Single layers: locating a target electron affinity

The target is an electron affinity of 3.96 eV, within 0.08 eV, among 8 single layers. Each candidate is calculated in turn with LDA, using SIESTA 5.4.2. The table lists the band gap for each candidate, known from earlier calculations.

\begin{tabular}{lr}
\hline
candidate & band gap (eV) \\
\hline
Zn3Si2PbCl18 & 1.25 \\
CrBrO & 0.31 \\
ZrBrN & 1.70 \\
CdCl2 & 4.22 \\
PbCl2 & 2.90 \\
SnS2 & 1.39 \\
SnO2 & 2.67 \\
SnSe2 & 0.72 \\
\hline
\end{tabular}

In earlier results for single layers, crystals whose band gap is larger mostly had a smaller electron affinity. The search follows this rule within the family. A first calculation, for SnS2, yields 5.41 eV. With the result too high, PbCl2 is chosen for its larger band gap of 2.90 eV. It returns 4.41 eV. Too high a value calls for a larger band gap. The candidate CdCl2, with 4.22 eV, is calculated next and gives 3.71 eV. Results so far, together with the search rule, put the band gap of the sought crystal between 2.90 eV and 4.22 eV. Among the untried candidates, none lies in this range, so the search stops here after three runs. The closest value, 3.71 eV, was that of CdCl2.